The search covers 8 crystals of space group R-3m that contain arsenic, with the goal of an elastic constant C44 of 53.8 GPa within 3.0 GPa. One candidate at a time is calculated with MACE-MPA-0, run in MACE 0.3.16.

The formation energy of each candidate is already known from earlier calculations and is listed in the table below.

\begin{tabular}{lr}
\hline
candidate & formation energy (eV/atom) \\
\hline
Lu2BiAs & -1.0884 \\
Hg2AsBr & -0.0843 \\
Sc2AsS & -1.6420 \\
Ge3Sn3As8 & 0.1425 \\
CaAg4As2 & -0.2948 \\
Hf5As4C & -0.8946 \\
Sc2AsO & -2.0256 \\
Sc2AsSe & -1.5409 \\
\hline
\end{tabular}

Earlier results for crystals of space group R-3m that contain arsenic show that those with a higher formation energy mostly have a lower elastic constant C44. This trend guides the choice of the next candidate.

The first candidate is Sc2AsSe, and its elastic constant C44 comes out as 63.7 GPa. The result lies above the target, so the next choice is Lu2BiAs, with a higher formation energy of -1.0884 eV/atom. This gives 52.1 GPa. This crystal is therefore the one that was looked for, and the search ends here.